Search for GaCuSi (P4/nmm): at what biaxial strain in the (001) plane is the mean nearest-neighbour distance equal to 2.4710 Å, within 0.0010 Å? Each run is a PBE calculation in VASP. Runs are available only at -4.5, -3, -1.5 and 0 %.

The first run is at 0 %. It gives 2.4946 Å. So far the value is too high. The search moves to -3 % because stretching a crystal usually moves its atoms apart. Result: 2.4769 Å.

A straight line through the two latest runs meets the target at about -4.0 %. At -4.5 %, the nearest setting, the run gives 2.4713 Å. This is within the tolerance. The search ends.